A target Young's modulus of 87 GPa for PbSe (rock salt), within 1 GPa, is approached by varying the pressure, with each run computed using PBEsol in Quantum ESPRESSO. No settings other than 0, 2, 4 and 6 GPa were available for the calculations.

An initial run at 0 GPa yields 77 GPa.

The value from the first run at an extreme setting was found to be too low, which left settings on one side only. 4 GPa was taken next and gave 87 GPa. This result is within the tolerance, so the search was concluded.